**Search over share of P replaced by As for a set mean nearest-neighbour distance of AlIn4SbP4 (I-4)**

The mean nearest-neighbour distance of AlIn4SbP4 (I-4) should come to 2.4870 Å (tolerance 0.0040 Å). The share of P replaced by As is varied, and each setting is calculated with PBEsol in Quantum ESPRESSO 7.5. The available settings are 0, 25, 50, 75 and 100 %, and no others can be run.

The first setting tried is 75 %, which gives 2.5297 Å.

The value is above the target. To learn the direction, 50 % is tried next and gives 2.5116 Å.

Drawing a straight line through the two latest results points to roughly 16 %. At 25 %, the nearest setting, the value is 2.4997 Å.

Continuing past the last setting, 0 % is tried and yields 2.4885 Å.

This meets the target of 2.4870 Å. Search ends.